PBEsol calculations in GPAW 26.7.0, done one candidate at a time, are used to find which of 15 crystals that contain oxygen has a density within 0.30 g/cm³ of 7.14 g/cm³. The mean atomic mass of each candidate is already known and is listed below.

| candidate | structure | mean atomic mass (u) |
|---|---|---|
| Mn2SeO | R-3m | 51.2 |
| TaWO4 | Cmmm | 71.5 |
| Na2CuAuO4 | Amm2 | 46.3 |
| Al4SiO8 | C2/m | 20.3 |
| TiRuO3 | R3c | 39.4 |
| Na2ZnSnO4 | C222_1 | 36.8 |
| SiGeO4 | Cc | 27.5 |
| TaBrO2 | P4/mmm | 73.2 |
| ZrHf3O8 | Cmmm | 62.9 |
| SrHfAl2O6 | P4/mmm | 41.6 |
| LaCoO3 | cubic perovskite | 49.2 |
| LuTaGe2O6 | P4/mmm | 59.7 |
| BaSrHfPbO6 | F-43m | 70.7 |
| Na2BiSbO6 | R3 | 47.3 |
| TiSnO4 | Cc | 38.4 |

Earlier results for crystals that contain oxygen show that those with a higher mean atomic mass mostly have a higher density, and we use this to guide the choice. Na2CuAuO4 is the first candidate. Its result is 5.42 g/cm³. This is too low, so we move to a crystal with a higher mean atomic mass: ZrHf3O8, with 62.9 u. It gives 9.74 g/cm³. We next take Mn2SeO, whose mean atomic mass of 51.2 u is closest to the linear estimate of 52.9 u from the last two results. It gives 6.16 g/cm³. Since the result is below the target, the next candidate should have a higher mean atomic mass. We choose LuTaGe2O6 (59.7 u), which gives 7.31 g/cm³. With this result inside the tolerance, the search stops here, after four runs.